For Zr4GeO10 (I4/mmm), the mean nearest-neighbour distance is to be brought to 2.1429 Å within 0.0020 Å by choosing the pressure. Runs use PET-OMAD-S in UPET. The available settings are 0, 4, 8, 12 and 16 GPa, and no others.

Starting at 0 GPa, the value comes out at 2.1646 Å. The value so far is too high. Since pressure usually brings the atoms closer together, the next setting is 4 GPa, on the side this points to. It gives 2.1530 Å.

On a linear estimate the target lies at about 7.5 GPa. The nearest setting that can be used is 8 GPa. It gives 2.1422 Å. That meets the target of 2.1429 Å within the tolerance, so no further runs are needed.